This section describes a search among 13 crystals of space group P6_3/mmc for a density of 6.97 g/cm³, with a tolerance of 0.20 g/cm³. Calculations are performed with WC in SIESTA 5.4.2, one candidate at a time.

For all candidates, the mean atomic mass is available in advance, as listed below.

```
candidate	mean atomic mass (u)
Ag3Sn	111
YAgO2	57
RbTlTe2	136
Zn2AlInO5	39
Ba3BiN	127
LiLaO2	44
HgTe	164
Li3Sb	36
YN	51
Mg2PtPb	113
InCuO2	53
GaSn2N	80
ZrAlNi2	59
```

The choice of candidates is guided by earlier results for crystals of space group P6_3/mmc, in which a higher mean atomic mass mostly goes with a higher density. The search starts with Zn2AlInO5, which gives 5.66 g/cm³. This result is below the target, so a crystal with a higher mean atomic mass is taken next: ZrAlNi2, whose mean atomic mass is 59 u. It gives 6.87 g/cm³. The target is thereby met within the tolerance, and this crystal is taken as the one looked for.